At which biaxial strain in the (0001) plane does the minimum optical phonon frequency of MgZn3O4 (P3m1) reach 69.62 cm⁻¹, within 0.50 cm⁻¹? I answer this question with PBE calculations in the unnamed plane-wave code. The settings at which I am able to carry out runs are -2.4, -1.2, 0, +1.2 and +2.4 %.

At +2.4 % the calculation gives 77.10 cm⁻¹. Since I began at an extreme setting and the value was too high, every remaining candidate lies on one side of it. I therefore move to 0 % and obtain 72.09 cm⁻¹. If I draw a straight line through the last two results, it meets the target near −1.2 %. I run the closest available setting, −1.2 %, and obtain 69.52 cm⁻¹. The result is close enough to the target, so I end the search after three runs.